**Finding the biaxial strain in the (110) plane that gives AlGa3Sb4 (P-43m) a target volume per atom**

The question is at which biaxial strain in the (110) plane the volume per atom of AlGa3Sb4 (P-43m) reaches 28.7 Å³, within 0.1 Å³. This is answered by calculations with PBE in VASP. It should be kept in mind that calculations are possible at -3.6, -2.4, -1.2 and 0 % and at no other settings.

The first run, at −2.4 %, gives 29.1 Å³.

The value so far is too high. Since stretching a crystal usually gives it more volume, the next run uses −3.6 %, which gives 28.7 Å³. This falls within the tolerance, so the search is complete after two runs.